This search looks for the pressure at which the minimum direct gap of Y2TaN3O (Immm) equals 1.10 eV, to within 0.01 eV. All runs are done with HSE06 in the unnamed plane-wave code. The search is limited to the settings 0, 5, 10 and 15 GPa, since runs are possible there and nowhere else.

The first run, at 0 GPa, gives 1.21 eV. The first run used a setting at one end of the range, and its result was too high. Only settings on one side of it remain. The next run uses 5 GPa and gives 1.16 eV. Drawing a straight line through the last two results puts the target near 11.0 GPa. The next run is at 10 GPa, the nearest setting available, and gives 1.10 eV. That meets the target within the tolerance, so the search finishes with three runs.